Reaching a set volume per atom in LaYAl2O6 (I-42m) by changing the pressure

Target: a volume per atom of 10.63 Å³ for LaYAl2O6 (I-42m), with a tolerance of 0.01 Å³. We vary the pressure and calculate each case with MACE-MPA-0 in MACE 0.3.16. Any run has to use one of 0, 1.5, 3 and 4.5 GPa. Settings in between are not available.

At 0 GPa the result is 10.79 Å³. The current value is too high, and pressure lowers the volume per atom. So the next run uses 1.5 GPa. The result is 10.71 Å³. A linear estimate through the last two runs points to about 3.0 GPa. We run the nearest setting, 3 GPa, and obtain 10.63 Å³. That is inside the tolerance. No further runs are needed.